This search looks for the biaxial strain in the (10-10) plane giving SrBi2O6 (P-31m) a volume per atom of 16.6 Å³, with a tolerance of 0.1 Å³. Each run is an r2SCAN calculation in the unnamed code. Runs can only be done at 0, +1.5, +3 and +4.5 %. Nothing in between is available.

A first calculation at 0 % comes out at 16.0 Å³. Because stretching a crystal usually gives it more volume, and the current value is too low, +1.5 % is the setting to try next. It gives 16.3 Å³. Drawing a straight line through the last two points puts the target near +3.0 %. We run the nearest available setting, +3 %, and get 16.6 Å³. That is within the tolerance of the target, so the search stops here after three runs.